Among 8 films with (11-20) faces, a crystal with an ionisation energy of 6.5 eV within 0.1 eV is sought. The ionisation energy is calculated for one candidate at a time, with rSCAN in GPAW 26.7.0. The calculations were performed on structures relaxed in advance with r2SCAN. Values of band gap from earlier calculations are available for all candidates. They are given below.

\begin{tabular}{lrrr}
\hline
candidate & crystal structure & film & band gap (eV) \\
\hline
Al2PN(11-20) & P3m1 & 8.6 Å & 1.53 \\
SrGaSiH(11-20) & P3m1 & 4.2 Å & 0.80 \\
Si2GeSn(11-20) & P3m1 & 4.1 Å, H-capped & 2.77 \\
ZnHgTeSe(11-20) & R3m & 6.5 Å & 1.33 \\
AlAs(11-20) & wurtzite & 14.0 Å & 1.81 \\
In2AsP(11-20) & R3m & 6.3 Å & 0.80 \\
NaBiF4(11-20) & R-3m & 6.0 Å & 4.15 \\
GaAlP2(11-20) & P3m1 & 5.8 Å & 1.47 \\
\hline
\end{tabular}

The choice is guided by earlier results for films with (11-20) faces, in which a larger band gap mostly came with a higher ionisation energy.

1. The first candidate is Al2PN(11-20), with a calculated ionisation energy of 5.3 eV.
2. As the last value lies below the target, Si2GeSn(11-20), with a larger band gap of 2.77 eV, follows. It yields 5.7 eV.
3. With the result too low, NaBiF4(11-20) is calculated next, as its band gap of 4.15 eV is larger. The value obtained is 6.5 eV.

This crystal is therefore the one sought, and the search ends after three runs.